Using PBE in GPAW, the ionisation energy is calculated candidate by candidate until one of the 10 films that contain magnesium comes within 0.06 eV of 5.28 eV. These calculations start from structures that had already been relaxed with PBEsol.

Each candidate's band gap comes from earlier calculations and is shown in the following table.

| candidate | crystal structure | film | band gap (eV) |
|---|---|---|---|
| MgHg2Te2S(100) | Imm2 | 8.9 Å | 0.7 |
| MgCdSe2(010) | Pmn2_1 | 8.5 Å | 2.2 |
| Mg5Si5Sb2As8(11-20) | – | 10 Å, Sb at the surface | 0.3 |
| Mg2HgTe2Se(100) | Imm2 | 9.0 Å | 1.6 |
| MgHgTeSe(11-20) | P3m1 | 8.9 Å | 1.4 |
| Sr2MgH6(10-10) | P-3m1 | 4.7 Å | 1.2 |
| MgZnO2(11-20) | P3m1 | 8.2 Å | 2.2 |
| Mg2Zn5Cd3O10(11-20) | – | 8 Å, Mg at the surface | 1.2 |
| MgCd3Se2S2(010) | Cm | 10.5 Å | 1.8 |
| Mg3P2(11-20) | P-3m1 | 6.2 Å | 0.7 |

For films that contain magnesium, earlier results suggest that the ionisation energy is mostly higher where the band gap is larger. Candidates are chosen with this in mind. For Mg5Si5Sb2As8(11-20), the first candidate, the result is 4.53 eV. That is too low, so a crystal with a larger band gap comes next: MgHg2Te2S(100), with 0.7 eV. It gives 5.27 eV. This is the crystal that was looked for, so the search ends here.